The question is at which strain along [010] under uniaxial stress the volume per atom of GaCuAsCl (Cc) reaches 24.281 Å³, within 0.010 Å³. Calculations with PBE in VASP answer it. Runs are available only at -1.5, -0.75, 0, +0.75 and +1.5 %.

The search starts at +1.5 %. The result is 24.403 Å³. So far the result is too high. Because stretching a crystal usually gives it more volume, the search moved to +0.75 %. That run gave 24.346 Å³. A straight line through the last two results meets the target near −0.11 %. The run at 0 % gives 24.288 Å³. This is within the tolerance of the target, so the search stops.